## The strain along [001] under uniaxial stress at which Cs2MgH2F2 (I4/mmm) reaches the volume per atom I was after

My question here is simple: what strain along [001] under uniaxial stress brings the volume per atom of Cs2MgH2F2 (I4/mmm) to 17.31 Å³, give or take 0.04 Å³? To find out, I ran LDA calculations in SIESTA. Only the following settings could be computed: -3, -1.5, 0, +1.5 and +3 %.

The first calculation, at 0 %, comes out at 17.65 Å³. So far the value was too high. It is well established that stretching a crystal usually gives it more volume, so the next setting to try was -3 %, and it gave 17.29 Å³. This falls within the tolerance, and I stopped there.